Task: find the biaxial strain in the (100) plane at which ZrAg (P4/nmm) has a volume per atom of 19.151 Å³ ± 0.010 Å³, using PBEsol in the unnamed code. Runs can be done only at -1.5, -1, -0.5 and 0 %.

The first run, at 0 %, gives 19.375 Å³. So far the result is too high, and stretching a crystal usually gives it more volume. The search therefore moves to -1 % and obtains 19.227 Å³.

A linear estimate based on the last two runs gives about -1.51 %. The closest setting available is -1.5 %, with 19.156 Å³. That meets the target 19.151 Å³ within the tolerance. Search complete after three runs.